For TaNbAsP (Imm2), where does the density hit 9.733 g/cm³, to within 0.020 g/cm³, as we vary the pressure? We find out with PBE in Quantum ESPRESSO. What we have to work with is a fixed set of settings, namely 0, 2.5, 5, 7.5 and 10 GPa.

The first run is at 5 GPa, and it comes out at 9.624 g/cm³. The value so far is too low, and since pressure raises the density, the next setting to try is 10 GPa, which gives 9.855 g/cm³. The linear estimate from the last two runs is about 7.4 GPa. We take 7.5 GPa, as close as we can get, which gives 9.742 g/cm³. That is close enough, and with three runs made the search is finished.